The question was at which biaxial strain in the (10-10) plane the density of ZnHgS2 (P3m1) reached 5.985 g/cm³, within 0.004 g/cm³. We answered it with PBE+D3(BJ) calculations in SIESTA 5.4.2. The answer had to come from runs at -1, -0.5, 0, +0.5 and +1 %. Those were the only settings allowed.

At +1 %, the first run gave 5.963 g/cm³.

We had a value that was too low. The physics was clear: stretching a crystal usually lowers its density. So +0.5 % came next. Its result was 5.986 g/cm³. That fell within the tolerance. No further run was needed.